## Matching a wanted mean nearest-neighbour distance within crystals that contain lithium

This search goes through 10 crystals that contain lithium looking for a mean nearest-neighbour distance of 3.2440 Å, within 0.0300 Å. We run MACE-MPA-0 in MACE 0.3.16 on one candidate at a time. The table gives the known mean atomic mass of each candidate.

| candidate | structure | mean atomic mass (u) |
|---|---|---|
| Li2NbAsO6 | R3 | 28 |
| LiCo2Sn | Heusler | 61 |
| Li6SbAs | Amm2 | 30 |
| Li2HfN2 | P-3m1 | 44 |
| LiAgH3 | R3c | 24 |
| LiBi2 | Cmcm | 142 |
| KLi6BiO6 | R-3m | 28 |
| LiPd4Bi2P | P4/mmm | 110 |
| NaLiO | P4/nmm | 15 |
| Li6PtPb2 | P-62m | 72 |

In earlier results for crystals that contain lithium, those with a higher mean atomic mass have tended to show a larger mean nearest-neighbour distance, and we use that to choose the next candidate. The first candidate is Li6PtPb2, and it gives 2.7452 Å. Since we fell short, the next candidate is LiPd4Bi2P, whose mean atomic mass is higher at 110 u. It comes out at 2.5873 Å. Contrary to the rule of thumb, LiPd4Bi2P took us further from the target. Clearly the mean atomic mass doesn't decide everything, and the search goes on. To bring the value up to the target, we chose a crystal with a higher mean atomic mass, namely LiBi2 at 142 u. The result is 3.2631 Å. With that, we have found the crystal we wanted, and no further candidates need checking.